**The share of Pb replaced by Sn at which PbO2 (rutile) reaches a desired lattice parameter a**

This search asks which share of Pb replaced by Sn gives PbO2 (rutile) a lattice parameter a of 4.766 Å, to within 0.010 Å. Each step is a PBEsol calculation in Quantum ESPRESSO. Each candidate setting must come from this list: 0, 25, 75 and 100 %.

The search opens at 0 % with a result of 4.993 Å. No setting lies past the first one, and that first run gives a value that is too high. The search therefore turns to the remaining side and tries 75 %, which produces 4.823 Å. The last step went the right way but not far enough, so we move on to 100 %. It gives 4.770 Å. The run at 100 %, with 4.770 Å, meets the target of 4.766 Å. The search takes three runs.

Every run mentioned so far appears in the table below, listed in the order it took place.

```
share replaced (%)	a (Å)
0	4.993
75	4.823
100	4.770
```